Using GPAW with PBEsol, 10 crystals of space group C222 are screened one at a time for a minimum direct gap of 1.52 eV, within 0.10 eV. Relaxation of the crystal structures had been carried out with PBE beforehand.

Known values of mean atomic mass for all candidates are given in the following table.

\begin{tabular}{lr}
\hline
candidate & mean atomic mass (u) \\
\hline
Y2TaNbO8 & 48.30 \\
HfSi2O6 & 36.74 \\
Zr2HfGeS8 & 57.50 \\
AlGa5P6 & 46.79 \\
Cr2MoSi6 & 40.94 \\
Zr2HfTiO8 & 44.73 \\
Ti2GeO6 & 29.37 \\
AlGa5As6 & 68.76 \\
Ge2SnO6 & 40.00 \\
ZrHf2TiO8 & 52.01 \\
\hline
\end{tabular}

As earlier results for crystals of space group C222 show, a higher mean atomic mass usually means a smaller minimum direct gap. Candidates are chosen with this in mind.

A first calculation for Ge2SnO6 returns 2.34 eV.

Too high. Moving to a higher mean atomic mass, the next candidate is AlGa5P6 (46.79 u), which gives 1.58 eV.

Target of 1.52 eV met. This crystal is the one the search was after.